## Choosing the pressure that gives Mg (hcp) a wanted Fermi velocity

The task is to find the pressure that gives Mg (hcp) a Fermi velocity of 9.99 ×10⁵ m/s. The result may differ from the target by 0.01 ×10⁵ m/s. Each run uses LDA (VWN) in FLEUR. The structures used here were not relaxed with the same method. Their relaxation had been done with r2SCAN. We can run calculations at the following settings only: 0, 1.5, 3 and 6 GPa.

The search starts at 1.5 GPa. The result is 10.03 ×10⁵ m/s. This value is too high. One run does not show which way to go. A second run is therefore made at 6 GPa. It gives 9.94 ×10⁵ m/s. A straight line through the two latest runs suggests about 3.5 GPa. The run is made at 3 GPa, the closest available setting. It gives 9.99 ×10⁵ m/s. The result lies within the tolerance. The search took three runs in total.